A search over the strain along [100] under uniaxial stress for the transverse strain of TaW (Cmmm)

At which strain along [100] under uniaxial stress does the transverse strain of TaW (Cmmm) come to −0.44 %, within 0.10 %? This is determined here with EAM calculations carried out in LAMMPS 22 Jul 2025. For this question, the available settings are -3, -1.5, +1.5 and +3 %. Runs at any setting in between cannot be made.

The initial run is made at +3 % and gives −1.00 %.

So far the value is too low. Since a crystal that is stretched in one direction usually shrinks across it, the next setting should lie on the side that corrects this, and −1.5 % was chosen. It gave 0.51 %.

By a linear estimate from the two most recent runs, the target lies at about +1.3 %. The calculation at the nearest available setting, +1.5 %, gives −0.50 %.

This is close enough to the target to end the search, which took three runs in total.

Each of the runs mentioned above is listed in the table that follows, in the order of calculation.

| strain (%) | transverse strain (%) |
|---|---|
| 3 | −1.00 |
| −1.5 | 0.51 |
| 1.5 | −0.50 |